### Search among crystals that contain molybdenum for a crystal with the wanted band gap

This search goes through 11 crystals that contain molybdenum one at a time, calculating the band gap with G0W0@PBE in VASP, until one reaches 1.5 eV within 0.1 eV. The geometries used here come from an earlier relaxation with rVV10.

Known values of mean atomic mass for all candidates:

\begin{tabular}{lr}
\hline
candidate & mean atomic mass (u) \\
\hline
WMoSe2S2 (P-6m2) & 83.6 \\
Mo2Te3Se (P3m1) & 108.9 \\
WMoS4 (P-6m2) & 68.0 \\
Mo2TeS3 (P3m1) & 69.3 \\
WMoTe4 (P-6m2) & 131.7 \\
MoSe2 (R3m) & 84.6 \\
MoO3 (P2\_1/m) & 36.0 \\
MoTe2 (P6\_3/mmc) & 117.0 \\
MoSe2 (P6\_3/mmc) & 84.6 \\
MoTeSe (P-3m1) & 100.8 \\
WMoSe4 (P-6m2) & 99.3 \\
\hline
\end{tabular}

As a guide: in earlier results for crystals that contain molybdenum, a higher mean atomic mass usually came with a smaller band gap. The calculation for MoTeSe, the first candidate, gives 0.8 eV. As the result is below the target, the next candidate should have a lower mean atomic mass. Mo2TeS3, at 69.3 u, comes out at 0.6 eV. The rule of thumb fails for Mo2TeS3, whose result is further off than before. So more than mean atomic mass is at work here. Carrying on. Since that is too low, MoO3 is run next for its lower mean atomic mass (36.0 u). It gives 3.2 eV. The last two results, joined by a straight line, point to a mean atomic mass of about 57.8 u. Running WMoS4 (68.0 u), the nearest remaining, gives 1.4 eV. This is the crystal we were looking for, so the search stops here.